The question is which of 16 crystals of space group R-3m has a phonon-limited electron mobility at 300 K within 10.0 cm²/(V s) of 265.6 cm²/(V s). r2SCAN calculations in VASP 6.6.1 are done for one candidate at a time. For the mobility, the bands were fitted to HSE06 in VASP, and the electron–phonon couplings come from a GGA in Quantum ESPRESSO.

The following table gives the band gap of every candidate. These values come from earlier calculations.

```
candidate  band gap (eV)
MgHfN2               1.6
InAuS2               1.3
Al4C3                1.7
MgHgO2               2.3
SrCaTe2              2.0
Ca2TeSe              2.0
ScAuO2               2.2
SrMgTe2              2.2
AlAuS2               2.0
NaScS2               2.1
Sr2TeS               2.1
Sr2TeSe              2.2
Mg2TeSe              1.0
MgZrN2               1.4
KScS2                2.1
GaAuS2               1.0
```

The choice was guided by earlier results for crystals of space group R-3m, in which a larger band gap mostly comes with a lower phonon-limited electron mobility at 300 K.

1. Starting with GaAuS2, the calculated phonon-limited electron mobility at 300 K is 286.0 cm²/(V s).
2. Since the value is too high, the next candidate should have a larger band gap. InAuS2 (1.3 eV) is chosen and gives 291.1 cm²/(V s).
3. This result for InAuS2 does not follow the rule of thumb, as it is further from the target. Other factors besides band gap must matter. Since the value is too high, the next candidate should have a larger band gap. MgHfN2 (1.6 eV) is chosen and gives 280.8 cm²/(V s).
4. The result is too high, so a crystal with a larger band gap is chosen next: Al4C3, with 1.7 eV. It gives 269.3 cm²/(V s).

Al4C3 meets the target with 269.3 cm²/(V s).